Finding a match for a specified Grüneisen parameter among crystals that contain phosphorus

We searched among 12 crystals that contain phosphorus for one with a Grüneisen parameter of 0.95, within 0.05, calculating the Grüneisen parameter with PET-OMAD-S in UPET for one candidate at a time.

The table below lists the formation energy of each candidate, as known from earlier calculations.

```
candidate   structure  formation energy (eV/atom)
Y4As3P          Pm-3m                      -1.611
AlGa3P4         P-4m2                      -0.442
CdGeP2          I-42d                      -0.097
CaRh2P2        I4/mmm                      -1.045
K2AgP            Cmcm                      -0.339
Al2InSbP2       I-4m2                      -0.261
InBPN            P3m1                      -0.195
InBPN             R3m                      -0.224
NbP2             C2/m                      -0.785
SrCaPd4P4        Cmmm                      -0.908
Ba3SrLi4P4       C2/m                      -0.941
TaNb3P4            C2                      -1.084
```

The choice of candidates was guided by earlier results for crystals that contain phosphorus, in which a higher formation energy mostly goes together with a smaller Grüneisen parameter.

For the first candidate, Al2InSbP2, we obtain a Grüneisen parameter of 0.63. As the value lies below the target, the search continued with AlGa3P4, which has a lower formation energy of -0.442 eV/atom and gives 0.57. Against the rule of thumb, AlGa3P4 yields a value further from the target, so the formation energy alone cannot account for the trend. We continued with the candidates still left. As the value lies below the target, the search continued with SrCaPd4P4, which has a lower formation energy of -0.908 eV/atom and gives 2.28. As the value lies above the target, the search continued with NbP2, which has a higher formation energy of -0.785 eV/atom and gives 0.97. Its value matches the target of 0.95 within the tolerance, so this is the crystal that was sought.